Among 12 films with (10-10) faces, one with a surface energy of 0.52 J/m² within 0.07 J/m² is the goal. We compute the surface energy candidate by candidate with PET-MAD-S 1.6 in UPET 0.3.1.

The following table reports the mean nearest-neighbour distance of each candidate as known from earlier calculations.

```
candidate	crystal structure	film	mean nearest-neighbour distance (Å)
AlAs(10-10)	wurtzite	7.0 Å	2.39
La2Sn(10-10)	P6_3/mmc	14.7 Å	3.22
ScAl2GaO6(10-10)	P-3m1	5.4 Å	1.85
GeSn(10-10)	NiAs type	10.0 Å	2.83
InAs(10-10)	wurtzite	11.2 Å	2.61
GaSe(10-10)	NiAs type	9.8 Å	2.64
Ti2CN(10-10)	P-3m1	7.8 Å	2.08
MoGe(10-10)	P6/mmm	10.9 Å	2.60
ZrSiC2(10-10)	P6_3mc	14.2 Å	1.94
Al3CoNi2(10-10)	P-3m1	7.0 Å	2.37
ZrCdN2(10-10)	R-3m	5.7 Å	2.03
Pd2Si(10-10)	P-62m	22.4 Å	2.44
```

For films with (10-10) faces, earlier results link a larger mean nearest-neighbour distance to a lower surface energy in most cases, and the search relies on this link.

The search starts with AlAs(10-10), whose surface energy comes out at 0.73 J/m². To bring the result down, the next candidate is Pd2Si(10-10), whose mean nearest-neighbour distance of 2.44 Å is larger. It gives 1.63 J/m². The result for Pd2Si(10-10) runs against the rule of thumb and moves away from the target. Since the mean nearest-neighbour distance is not the whole story, the search carries on. Since the value is too high, the search moves to GeSn(10-10), whose mean nearest-neighbour distance is larger at 2.83 Å. Its result is 0.48 J/m². The search therefore ends with this crystal, after three runs.